Calculations with PET-MAD-S 1.6 in UPET 0.3.1 are used to identify which of 9 crystals of space group Pnnm has a transverse speed of sound of 3.220 km/s, to within 0.060 km/s. They are done one candidate at a time. Earlier calculations give the mean nearest-neighbour distance for each candidate, as shown below.

| candidate | mean nearest-neighbour distance (Å) |
|---|---|
| NbMoN2 | 2.199 |
| OsSe2 | 2.463 |
| RuBi2 | 2.724 |
| RuMoN2 | 2.141 |
| HfMoN2 | 2.233 |
| RuSb2 | 2.652 |
| RuAs2 | 2.457 |
| RuP2 | 2.274 |
| FeSe2 | 2.365 |

Among crystals of space group Pnnm, a larger mean nearest-neighbour distance has mostly been found together with a lower transverse speed of sound in earlier results. The search makes use of this. We begin with RuAs2, which gives 3.762 km/s. This is too high, so a crystal with a larger mean nearest-neighbour distance is chosen next: RuSb2, with a mean nearest-neighbour distance of 2.652 Å. It gives 3.072 km/s. The result falls short of the target. The next candidate therefore has a smaller mean nearest-neighbour distance: OsSe2 (2.463 Å), which gives 3.204 km/s. Since this is within the tolerance, this crystal is the one that was looked for.